The share of Si replaced by Pb at which LaZn3Si2 (P6/mmm) reaches a given lattice parameter c

To find the share of Si replaced by Pb at which LaZn3Si2 (P6/mmm) has a lattice parameter c of 4.44 Å (within 0.02 Å), calculations were run with r2SCAN using VASP. The data set contains runs for 0, 25, 50, 75 and 100 %, and for no other settings.

A first run is made at 25 %. It gives 4.19 Å.

This is too low. With one run it is not yet clear which way to go, so a second run is made at 0 %. It gives 4.01 Å.

A straight line through the last two runs reaches the target at about 60 %. The nearest available setting is 50 %, which gives 4.41 Å.

That moved toward the target without reaching it. Going further, to 75 %, gives 4.49 Å.

No available setting gives a result close enough to 4.44 Å. The target lies between the results of two neighbouring settings, 50 % and 75 %, and neither is within the tolerance. 50 % comes closest, with 4.41 Å. On a straight line between the two results, the target falls at about 59 %.

The following table gives each of these runs in turn, in the same order as they were carried out.

\begin{tabular}{lr}
\hline
share replaced (\%) & c (Å) \\
\hline
25 & 4.19 \\
0 & 4.01 \\
50 & 4.41 \\
75 & 4.49 \\
\hline
\end{tabular}